Suppose we want the density of K2CdHgCl6 (P4/mmm) to be 3.829 g/cm³, within 0.020 g/cm³. At which pressure does this happen? We find out through calculations with PBEsol, run in VASP. Only 0, 1.5, 3 and 4.5 GPa are available as settings for the runs, and any answer must be chosen from among them.

The first run is made at 0 GPa and gives a value of 3.571 g/cm³.
With a value that is too low, we can use what physics tells us to pick the next setting. In this case pressure raises the density, which points toward 3 GPa, and that setting gives 3.837 g/cm³.
The result lies within the tolerance, which means the search is finished. Reaching 3.829 g/cm³ took two runs.